A target minimum direct gap of 1.878 eV, with a tolerance of 0.020 eV, is set for Zn3HgS4 (Pm). The required biaxial strain in the (010) plane is located by calculations with HSE06@PBE in GPAW 26.7.0. All structures had previously been relaxed using r2SCAN. No settings other than 0, +1, +2 and +3 % can be used for runs.

At 0 %, a value of 2.170 eV is obtained in the first run.

+1 % was chosen next and gave 2.062 eV. It was selected because the first run, made at an extreme setting, gave a value that was too high, which leaves only the settings on one side.

By linear estimate, the target should be reached at about +2.7 %. The next run is therefore made at +3 %, which gives 1.826 eV.

Since the target falls between the values at +1 % and +3 %, the next run is made at +2 %, between them. It gives 1.947 eV.

1.878 eV is bracketed by the results for +2 % and +3 %, two neighbouring settings, but neither result is within the tolerance, so no setting is found. The nearest result, 1.826 eV, was obtained for +3 %. Interpolation along a straight line between the two gives about +2.6 %.